Which of 14 crystals of four elements has a bulk modulus of 106.6 GPa, within 7.0 GPa, is determined by calculating the bulk modulus for one candidate at a time with PET-OMat-S in UPET. Earlier calculations give the volume per atom of every candidate, as listed in the following table.

| candidate | structure | volume per atom (Å³) |
|---|---|---|
| In6SbAs4P | P3m1 | 30.2 |
| ZrTiWC2 | R3m | 12.9 |
| ScAlGa2N4 | P-42m | 12.2 |
| MgZnCd2Se4 | P1 | 27.5 |
| Y3Sc2AlN6 | P3m1 | 12.6 |
| NbPd2MoSi2 | Pmn2_1 | 14.9 |
| MnFe3CoNi3 | P-4m2 | 11.2 |
| K2InAuI6 | P4/mmm | 42.1 |
| Al4NiCu2Ag | Pmmm | 13.8 |
| Ni2Pt2SiGe3 | I4mm | 14.6 |
| CoAgSiGe | Pmc2_1 | 15.2 |
| TiAl4CoNi2 | Pm | 14.2 |
| Mn2AlCo4Ge | P4/nmm | 11.6 |
| Al5GaSb4P2 | Cm | 26.8 |

For crystals of four elements, earlier results indicate that the bulk modulus is mostly lower where the volume per atom is larger. Candidates are chosen accordingly.

Calculation of the first candidate, NbPd2MoSi2, yields 193.8 GPa.

As the last value lies above the target, Al5GaSb4P2, with a larger volume per atom of 26.8 Å³, follows. It yields 55.8 GPa.

A smaller volume per atom is sought because the last value is too low. The candidate CoAgSiGe (15.2 Å³) is taken and gives 102.2 GPa.

This crystal is therefore the one sought, and the search ends after three runs.